# Tuning the volume per atom of GaSb (zinc blende) by strain along [001] under uniaxial stress

The question here is at which strain along [001] under uniaxial stress the volume per atom of GaSb (zinc blende) comes within 0.020 Å³ of 29.811 Å³. I answered it with PBE calculations in VASP. I can only run the calculation at the following settings: -3, -2, -1 and 0 %.

A first calculation at 0 % gives 30.032 Å³. So far the value is too high. Since stretching a crystal usually gives it more volume, I moved to -2 %, which gives 29.814 Å³. With this result the search is finished, after two runs in total.